We want the in-plane stress of AlGa2Sb3 (C2/m) to be 0.75 GPa, within 0.20 GPa, and vary the biaxial strain in the (001) plane to get there. The calculations use PET-OMat-S in UPET. The available settings are -2, -1, +1 and +2 %. Runs at other values are not possible.

At +2 % the result is 1.63 GPa. Current value: too high. Because more stretching needs more tensile stress, the search moves toward +1 %. Result: 0.87 GPa. The result falls within the tolerance. No further runs are needed.